We want to find the biaxial strain in the (0001) plane at which NaLiNb2O6 (R3) has a volume per atom of 11.714 Å³, give or take 0.030 Å³. To find it, we run CHGNet 0.3.0 calculations in the chgnet package. The available settings are limited to -2, -1, 0, +1 and +2 %.

Starting at 0 %, the result is 12.021 Å³. Our current value is too high, and stretching a crystal usually gives it more volume. The search therefore moves to -2 %, which gives 11.705 Å³. This is close enough to the target, and no further runs are needed.